The search concerns 11 sheets that contain selenium. The aim is to find one with an electron affinity of 4.2 eV ± 0.1 eV, calculating the candidates one at a time with PBEsol+D3(BJ) in GPAW 26.7.0. The crystal structures were relaxed beforehand with PBE+D3(BJ). The band gap of each candidate is known from earlier calculations and is listed below.

| candidate | form | band gap (eV) |
|---|---|---|
| Bi2Sb4Te3Se6 | 2 layers | 0.5 |
| Sb4Se3S3 | single layer | 0.5 |
| Sb2Se3 | 2 layers | 0.2 |
| GeSnSe4 | single layer | 0.2 |
| BiSb3Te5Se | single layer | 0.7 |
| SnSe2 | 5 layers | 0.5 |
| GaInSe2 | 4 layers | 0.6 |
| SnSeS | single layer | 0.9 |
| Bi2TeSe2 | 3 layers | 0.6 |
| GaSe | 4 layers | 1.1 |
| Bi2Se2S | parallel, Se over S | 0.5 |

Earlier results for sheets that contain selenium show that those with a larger band gap mostly have a smaller electron affinity. This guides the choice.

Bi2Sb4Te3Se6 is calculated first and gives an electron affinity of 4.6 eV. To bring the value down, a candidate with a larger band gap is taken: BiSb3Te5Se, at 0.7 eV. The result is 4.2 eV. This is the crystal sought. The search ends after two runs.